This section asks one question. What biaxial strain in the (0001) plane gives Mo4Se5S3 (P3m1) a strain normal to the plane of 0.4 %, within 0.1 %? Runs with MACE-MPA-0+D3(BJ) in MACE 0.3.16 settle it. The available settings are -1.6, -0.8, +0.8 and +1.6 %. No others can be used.

We start at -1.6 %. The result is 0.9 %. The current result is too high. Because a crystal that is stretched in a plane usually gets thinner across it, the search turned to +0.8 %, which gave -0.4 %.

The last two runs define a straight line. It meets the target near -0.68 %. The nearest setting we can use is -0.8 %, which gives 0.4 %. This is within the tolerance, and the search ends.